Identification of a crystal with a given defect formation energy among oxygen vacancies

The target is a defect formation energy of 4.5 eV, with a tolerance of 0.1 eV, and the candidates are 13 oxygen vacancies. Their defect formation energy is calculated individually with PBE in VASP 6.6.1. Earlier calculations provide the maximum shift of a host atom for all candidates. These values are collected below.

| candidate | crystal structure | defect | max. shift of a host atom (Å) |
|---|---|---|---|
| SiO2 | P2_13 | O vacancy (site 2 of 2), cell of 23 atoms | 0.858 |
| Li2NbCo3O8 | P6_3mc | O vacancy (site 4 of 4), cell of 27 atoms | 0.320 |
| TaNbO5 | C2/m | O vacancy (site 3 of 4), cell of 27 atoms | 1.225 |
| La2O3 | P6/mmm | O vacancy, cell of 29 atoms | 0.099 |
| LaTaO4 | P2_1/c | O vacancy (site 4 of 4), cell of 23 atoms | 0.163 |
| CsLiH4SO5 | Cm | O vacancy (site 1 of 4), cell of 23 atoms | 0.686 |
| Zr2SiGeO8 | I-4 | O vacancy (next to 1 Ge), cell of 23 atoms | 0.366 |
| ZrTi2Pb3O9 | Pmm2 | O vacancy (site 6 of 6), cell of 29 atoms | 0.599 |
| SnSiO4 | I4_1/amd | O vacancy, cell of 35 atoms | 0.525 |
| Ba2ZrNbO6 | Fm-3m | O vacancy, cell of 29 atoms | 0.049 |
| ZrHfSi2O8 | I-4m2 | O vacancy (site 1 of 2), cell of 35 atoms | 0.217 |
| GeSnO4 | I4_1md | O vacancy (next to 1 Ge and 2 Sn), cell of 35 atoms | 0.577 |
| Mg2ZnCdO4 | Cm | O vacancy (site 6 of 8), cell of 31 atoms | 0.636 |

For oxygen vacancies, previous calculations indicate that the defect formation energy is mostly lower where the maximum shift of a host atom is larger. The candidates are selected on this basis.

The search begins with the O vacancy in Ba2ZrNbO6. Its defect formation energy is 6.3 eV.

Too high a result calls for a larger maximum shift of a host atom. The candidate the O vacancy in SnSiO4, at 0.525 Å, gives 4.5 eV.

This crystal is therefore the one sought, and the search ends.